## Searching crystals that contain oxygen for a given density

This section searches 11 crystals that contain oxygen for a density of 5.95 g/cm³, with a tolerance of 0.20 g/cm³. The calculations use PBE in VASP 6.6.1 and proceed candidate by candidate.

The candidates and their known mean atomic masses appear in the table.

```
candidate,structure,mean atomic mass (u)
LaTaPb2O6,Pmm2,83.03
ZrTi2Pb3O9,P4mm,63.50
SiO2,fluorite,20.03
KAs4IO6,P6/mmm,46.81
AgSbO3,R-3c,55.53
Na2NbBiO6,R3,44.39
BaNa2MgPNO8,P3,27.18
ZrTiNb2O8,P-42m,37.74
TiGeO4,Cmmm,30.75
SiGe2SnO8,C2,35.00
Ca4S3O,Pm-3m,34.06
```

Earlier results for crystals that contain oxygen show that those with a higher mean atomic mass mostly have a higher density. This trend guides the choice of the next candidate.

Starting with Ca4S3O, we obtain 2.65 g/cm³. The next candidate, ZrTi2Pb3O9, has a higher mean atomic mass of 63.50 u, since the last result was too low. It gives 7.34 g/cm³. By a linear estimate from the last two results, the target corresponds to a mean atomic mass near 54.77 u. The closest remaining candidate is AgSbO3 (55.53 u), which yields 7.39 g/cm³. For AgSbO3, the value moved the wrong way. So the mean atomic mass does not decide the matter alone. The search proceeds. The next candidate, ZrTiNb2O8, has a lower mean atomic mass of 37.74 u, since the last result was too high. It gives 5.83 g/cm³. This meets the target of 5.95 g/cm³ within the tolerance. The crystal sought has been found after four runs.